### Screening crystals that contain tungsten by density of states near the Fermi level

Our task is to find, among 11 crystals that contain tungsten, a crystal with a density of states near the Fermi level of 0.616 states/eV per atom, within 0.020 states/eV per atom. Each candidate gets its own LDA calculation in SIESTA 5.4.2. The structures we start from come out of an earlier relaxation with PBEsol, not with the method used here. We start with what we have, the mean atomic mass of every candidate:

```json
[
  {"candidate": "Ru3W", "structure": "P6_3/mmc", "mean atomic mass (u)": 122},
  {"candidate": "NbWCN", "structure": "P3m1", "mean atomic mass (u)": 76},
  {"candidate": "WN", "structure": "wurtzite", "mean atomic mass (u)": 99},
  {"candidate": "Ni2CuW", "structure": "Heusler", "mean atomic mass (u)": 91},
  {"candidate": "VW4N5", "structure": "I4/m", "mean atomic mass (u)": 86},
  {"candidate": "WSiC2", "structure": "R3m", "mean atomic mass (u)": 59},
  {"candidate": "NbWC2", "structure": "Pmm2", "mean atomic mass (u)": 75},
  {"candidate": "ZrVWC2", "structure": "R3m", "mean atomic mass (u)": 70},
  {"candidate": "W2Mo", "structure": "Fmmm", "mean atomic mass (u)": 155},
  {"candidate": "VWN2", "structure": "P-6m2", "mean atomic mass (u)": 66},
  {"candidate": "NbWMoSi6", "structure": "Fmm2", "mean atomic mass (u)": 60}
]
```

We lean on a trend from earlier results. In crystals that contain tungsten, the ones with a higher mean atomic mass mostly show a higher density of states near the Fermi level, and that tells us where to look. First up is ZrVWC2. It comes out at 0.334 states/eV per atom. Too low. We move to a higher mean atomic mass and take WN, whose mean atomic mass is 99 u. It gives 0.661 states/eV per atom. If we draw a straight line through the last two points, the target sits near a mean atomic mass of 95 u. The closest remaining candidate is Ni2CuW, at 91 u, and it gives 0.872 states/eV per atom. For Ni2CuW, the value drifts away from the target, which tells us mean atomic mass is not the only thing that counts. We carry on with the search. Since we're above the target, we try NbWC2, with its lower mean atomic mass of 75 u. It gives 0.607 states/eV per atom. So this is the crystal we are looking for, and we stop after four runs.